Finding a crystal of a chosen maximum atomic spin moment among crystals of three elements

A search is made among 11 crystals of three elements for a maximum atomic spin moment of 7.0 μB, within 0.2 μB. One candidate at a time is calculated, with PBE+U in VASP 6.6.1. Values of volume per atom from earlier calculations are given for each candidate in the table below.

| candidate | structure | volume per atom (Å³) |
|---|---|---|
| Na4GdSn6 | P6_3/mmc | 28.92 |
| FeOsO4 | C2/m | 10.93 |
| Gd3Sc8Ru4 | Fm-3m | 21.55 |
| V4In2O9 | C2/m | 13.84 |
| NaCr7O12 | Im-3 | 10.29 |
| Na5MnO4 | Pmn2_1 | 14.05 |
| EuCdO2 | P6_322 | 18.69 |
| VMnO3 | P2_1/c | 10.47 |
| NbFeO3 | Cmcm | 11.80 |
| Cr7HgO12 | R-3 | 10.37 |
| Sr2Mn3O5 | C2/m | 14.18 |

The choice was guided by earlier results for crystals of three elements: where the volume per atom is larger, the maximum atomic spin moment is mostly larger as well.

The search starts with V4In2O9, for which a maximum atomic spin moment of 1.1 μB is obtained. Too low. Next comes Gd3Sc8Ru4, whose volume per atom is larger (21.55 Å³). Result: 7.0 μB. This crystal meets the target. The search was completed in two runs.